Selection of a crystal by band gap from crystals of space group P3m1

Which of 13 crystals of space group P3m1 has a band gap of 2.025 eV, within 0.080 eV? To answer this, HSE03 calculations in the unnamed code were run for one candidate at a time. The calculations used structures relaxed beforehand with r2SCAN.

Known values of the mean atomic mass for the candidates were as follows.

```
candidate,mean atomic mass (u)
Ta3NbC2,110
Sc4InBN6,32
AlGaSbN,58
HfSi5C6,33
ZrSi5C6,25
AlGaPN,35
TiSi5C6,22
Al2GaB3N6,20
LiInTe2,94
SnC,65
YSc4BN6,30
SiC2,17
Si5C3,22
```

Earlier results for crystals of space group P3m1 showed that those with a higher mean atomic mass mostly had a smaller band gap. This trend guided the choice of candidates.

The search began with Ta3NbC2, which gave 0.000 eV. Too low. A lower mean atomic mass was sought, and SnC, at 65 u, gave 1.461 eV. Linear estimate of the mean atomic mass at the target: about 48 u. Nearest remaining candidate: AlGaSbN (58 u). Result: 0.000 eV. Against expectation, AlGaSbN moved the result away from the target, showing that the mean atomic mass did not account for everything. The search continued. Since the value fell short of the target, SiC2 was chosen for its lower mean atomic mass of 17 u. Its result was 1.993 eV. This was the crystal sought, and the search for 2.025 eV ended after four runs.